Which of 10 crystals with the rock-salt structure has a Fermi velocity of 8.62 ×10⁵ m/s, within 0.20 ×10⁵ m/s? The Fermi velocity is calculated with LDA in the unnamed code, one candidate at a time.

Known values of mean atomic mass for the candidates are as follows.

| candidate | mean atomic mass (u) |
|---|---|
| ScC | 28.48 |
| InTe | 121.21 |
| VB | 30.88 |
| VH | 25.98 |
| MnTe | 91.27 |
| VO | 33.47 |
| TaC | 96.48 |
| WN | 98.92 |
| VSi | 39.51 |
| VN | 32.47 |

Among crystals with the rock-salt structure, earlier results show that a higher mean atomic mass mostly goes with a higher Fermi velocity, and the choice follows this.

With InTe as the starting point, the result is 10.67 ×10⁵ m/s. Above target, so the search moves to a lower mean atomic mass: MnTe at 91.27 u gives 4.91 ×10⁵ m/s. Below target, so the search moves to a higher mean atomic mass: WN at 98.92 u gives 8.56 ×10⁵ m/s. That matches the target of 8.62 ×10⁵ m/s, so this is the crystal the search was looking for. Total: three runs.